The question was which strain along [1-100] under uniaxial stress brings the volume per atom of Ga2SeS (P6_3mc) to 24.13 Å³, give or take 0.03 Å³. I answered it with PBE+D3 runs in SIESTA 5.4.2. Keep in mind that the settings are limited to -2, -1, 0, +1 and +2 %.

First I tried +1 %. The result was 23.99 Å³.

We are too low at this point. It is known that stretching a crystal usually gives it more volume. That points to +2 %, which gives 24.13 Å³.

This lies within the tolerance of the target. The search took two runs.